**Worked example: searching crystals that contain hafnium for a target density of states near the Fermi level**

We are looking for a density of states near the Fermi level of 0.542 states/eV per atom, within 0.020 states/eV per atom, among 11 crystals that contain hafnium. The density of states near the Fermi level is calculated for one crystal at a time, with PBE in SIESTA.

The table below lists the volume per atom of each candidate, known from earlier calculations.

```
candidate    structure  volume per atom (Å³)
Zr3Hf         P6_3/mmc                  23.2
ZrHfMo4          F-43m                  18.3
Hf4CdSnC2        P-6m2                  17.7
Hf3SiO4           Imm2                  12.8
HfB2            P6/mmm                  10.0
HfMo2      cubic Laves                  18.2
HfMo3N4          P-3m1                  10.6
Hf3TaC4         P4/mmm                  12.2
HfWTe8            P422                  31.1
ZrHfC2          P4/nmm                  12.8
HfMoN2            Pmm2                  11.0
```

To choose the next candidate, we use a trend from earlier results for crystals that contain hafnium: where the volume per atom is larger, the density of states near the Fermi level is mostly higher too.

We start with HfB2, which gives 0.102 states/eV per atom. This is too low, so a crystal with a larger volume per atom is chosen next: Zr3Hf, with a volume per atom of 23.2 Å³. It gives 0.932 states/eV per atom. From the last two results, a straight line points to a volume per atom of about 17.0 Å³. Among those left, Hf4CdSnC2 is closest with 17.7 Å³. The calculation gives 0.338 states/eV per atom. A straight line through the last two results puts the target at a volume per atom of about 19.6 Å³. Of the remaining candidates, ZrHfMo4 comes nearest (18.3 Å³), and it gives 0.547 states/eV per atom. This crystal fits the target, and the search is done.